The aim is to find the strain along [111] under uniaxial stress at which the phonon-limited electron mobility at 300 K across the stress of InP (zinc blende) reaches 3805.13 cm²/(V s), within 7.00 cm²/(V s). Calculations with PBEsol in Quantum ESPRESSO 7.5 are used. For the mobility, the bands were fitted to HSE06 in VASP, and the electron–phonon couplings come from a GGA in Quantum ESPRESSO. Calculations are available only at -2.4, -1.2, 0, +1.2 and +2.4 %.

The run at 0 % comes first and gives 3726.30 cm²/(V s). The value is too low. With a single run the direction is unclear, so a second run is made at -1.2 %. It gives 3720.07 cm²/(V s). The result moved away from the target, so the next run is at +2.4 %, on the other side, giving 3823.49 cm²/(V s). A straight line through the two latest results meets the target near +1.8 %, so +1.2 % is run next. It gives 3803.64 cm²/(V s). With the target of 3805.13 cm²/(V s) met within tolerance, no further run is needed. The search took four runs.

All runs so far, in chronological order:

```
strain (%)	phonon-limited electron mobility at 300 K across the stress (cm²/(V s))
0	3726.30
-1.2	3720.07
2.4	3823.49
1.2	3803.64
```